# Searching crystals of space group Fd-3m for a wanted maximum zone-centre phonon frequency without LO shift

The question was which of 10 crystals of space group Fd-3m had a maximum zone-centre phonon frequency without LO shift of 974.4 cm⁻¹, within 40.0 cm⁻¹. We calculated the maximum zone-centre phonon frequency without LO shift one candidate at a time, with LDA in VASP. The table below lists the known mean atomic mass of each candidate.

| candidate | mean atomic mass (u) |
|---|---|
| NaAu3S2 | 113.00 |
| NaLi3S2 | 17.99 |
| SnTe2 | 124.64 |
| K3NaS2 | 34.07 |
| SnO2 | 50.24 |
| CO2 | 14.67 |
| GeO2 | 34.88 |
| SnS2 | 60.94 |
| TiO2 | 26.62 |
| NaAg3S2 | 68.45 |

We relied on a trend seen in crystals of space group Fd-3m. Where the mean atomic mass was higher, the maximum zone-centre phonon frequency without LO shift was mostly lower. The next candidate was picked on that basis.

The search began with CO2, which gave 1405.0 cm⁻¹. Above the target. A crystal with a higher mean atomic mass was needed. We took SnO2 (50.24 u), which gave 970.5 cm⁻¹. This crystal met the target of 974.4 cm⁻¹. The search ended.